Search for a target density of states near the Fermi level among crystals that contain yttrium

The density of states near the Fermi level of 12 crystals that contain yttrium is calculated one candidate at a time, with PBEsol in the unnamed plane-wave code, until one comes within 0.1 states/eV per atom of 4.4 states/eV per atom. The candidates and their volumes per atom, taken from earlier calculations, are as follows.

| candidate | volume per atom (Å³) |
|---|---|
| TbYAl4 (P6/mmm) | 20.433 |
| YCo2Si2 (I4/mmm) | 14.209 |
| GdYGe2 (Amm2) | 22.328 |
| YCo2Pb2 (I4/mmm) | 20.336 |
| YFeAsO (P4/nmm) | 14.871 |
| YSc2N3 (P-3m1) | 12.177 |
| Y2C (R-3m) | 22.306 |
| YSi2 (R-3m) | 20.395 |
| Y4HfN5 (I4/m) | 13.574 |
| YInPt2As (P4/nmm) | 20.262 |
| YIr2Si2 (I4/mmm) | 16.151 |
| SmY (NiAs type) | 32.180 |

Previous results for crystals that contain yttrium show volume per atom and density of states near the Fermi level rising together in most cases, those with a larger volume per atom having a higher density of states near the Fermi level. This was used to direct the search.

The first calculation, for YSc2N3, yields a density of states near the Fermi level of 0.0 states/eV per atom. This result is too low, so a crystal with a larger volume per atom is taken next: SmY, with 32.180 Å³. It gives 4.4 states/eV per atom. Its value lies within the tolerance, and it is thus the crystal sought.